Tuning the mean nearest-neighbour distance of Rh2O3 (R-3c) by biaxial strain in the (0001) plane

Find the biaxial strain in the (0001) plane at which Rh2O3 (R-3c) has a mean nearest-neighbour distance of 2.046 Å, within 0.001 Å. The runs use r2SCAN+D3(BJ) in the unnamed code. Only the settings 0, +1, +2 and +3 % can be used for runs.

At 0 %, the first run gives 2.029 Å. With the value too low and given that stretching a crystal usually moves its atoms apart, the search moves to +1 %. Result: 2.037 Å. By a straight line through the last two runs, the target lies at about +2.1 %. Running +2 %, the closest available, yields 2.046 Å. This is within the tolerance, and the search stops here, after three runs.